Using VASP 6.6.1 and PBEsol, a series of runs was performed on B2PN (Cm) to locate the biaxial strain in the (001) plane at which its volume per atom equals 8.634 Å³ within 0.020 Å³. The available settings are limited to -1.5, -0.75, 0, +0.75 and +1.5 %.

The search begins at 0 %, where the result is 8.588 Å³.

So far the value is too low. It is known that stretching a crystal usually gives it more volume. The search therefore continues with +0.75 %, and the result is 8.691 Å³.

The target of 8.634 Å³ lies between the results for 0 % and +0.75 %, which are neighbouring settings, but neither result falls within the tolerance. The closer of the two is 0 %, with 8.588 Å³. Linear interpolation between the two results places the target at about +0.33 %.